## On the biaxial strain in the (100) plane required for a given mean nearest-neighbour distance of MgGeO3 (Cmcm)

The aim was a mean nearest-neighbour distance of 1.944 Å for MgGeO3 (Cmcm), to within 0.001 Å, by adjusting the biaxial strain in the (100) plane. The calculations used PBEsol in the unnamed plane-wave code. It should be said that the calculations are restricted to -1, -0.5, 0, +0.5 and +1 %.

At 0 %, the calculation gives 1.936 Å.

Because stretching a crystal usually moves its atoms apart, and the current value is too low, the appropriate next step is +1 %. The run there gives 1.944 Å.

This meets the target within the tolerance. The search is complete after two runs.